Which share of Ga replaced by Be gives Ga3SbAs2 (Cm) a lattice parameter b of 4.134 Å, within 0.004 Å? Runs with MACE-MPA-0 in MACE 0.3.16 are used to find it. Runs are available only at 0, 5.56, 8.33 and 16.67 %.

Starting at 8.33 %, the calculation gives 4.119 Å.

This is below the target. A second run at 16.67 % is needed to see the trend. It gives 4.087 Å.

A straight line through the last two runs reaches the target at about 4.4 %. The nearest available setting is 5.56 %. It gives 4.133 Å.

The target of 4.134 Å is reached within the tolerance. The search ends here after three runs.